The target is a uniaxial stress of 0.8 GPa (within 0.2 GPa) for Fe2PO5 (I4_1/amd). Calculations with PBEsol in Quantum ESPRESSO locate the required strain along [110] under uniaxial stress. Within this study, simulations are restricted to -1, -0.5, +0.5 and +1 %.

Starting from +1 %, the result is 1.8 GPa. Because more stretching needs more tensile stress, a result that is too high points to -0.5 % as the next setting. This run gives -0.9 GPa. From a straight line through the two latest results, the target lies near +0.44 %. We use +0.5 %, the closest setting, and obtain 0.9 GPa. The result agrees with the target of 0.8 GPa within the tolerance, and the search is complete.